The aim was to find the strain along [100] under uniaxial stress at which the mean nearest-neighbour distance of Al3NiPtMo (Amm2) reached 2.5935 Å, within 0.0010 Å. Calculations with PBEsol in VASP were used. Runs were possible only at -2.4, -1.2, 0, +1.2 and +2.4 %.

A first calculation at 0 % returned 2.5969 Å. The value so far was too high. Since stretching a crystal usually moves its atoms apart, the next run used -1.2 %, which gave 2.5928 Å.

The result fell inside the tolerance, so no further runs were made. The search took two runs. By interpolation, the exact target of 2.5935 Å lay at about -1.00 %.